Calculations with PBEsol in GPAW 26.7.0 were run to find the thickness of a hydrogen-capped film with (0001) faces that brings the ionisation energy of Si (P6_3/mmc) to 4.484 eV, within 0.010 eV. Structural relaxation preceded the calculations and was done with PBE. For this search, the permitted settings are 6.4, 9.5, 12.7 and 15.9 Å and no others.

Starting at 15.9 Å, the calculation yields 4.360 eV. Because the opening run already used the outermost setting and came out too low, the search could move in one direction only. The next run used 9.5 Å, with the result 4.486 eV. With this, the search is complete after two runs.